To pin down the biaxial strain in the (001) plane at which SnSeS (Cm) had a strain normal to the plane of 1.461 %, within 0.200 %, a series of PET-OMat-S+D3(BJ) runs was made in UPET. Only a fixed set of settings was available for the simulations: -2, -1, +1 and +2 %.

The first run, at +2 %, gave -1.905 %. The value so far was too low. Since a crystal that is stretched in a plane usually gets thinner across it, the next run used -1 %, which gave 0.691 %. Fitting a straight line to the last two runs gave an estimate of about -1.9 %. The closest available setting was -2 %, and it yielded 1.370 %. This matched 1.461 % closely enough, and the search was complete.

The following table gathers the runs described so far, from first to last.

```
strain (%)  normal strain (%)
2                      -1.905
-1                      0.691
-2                      1.370
```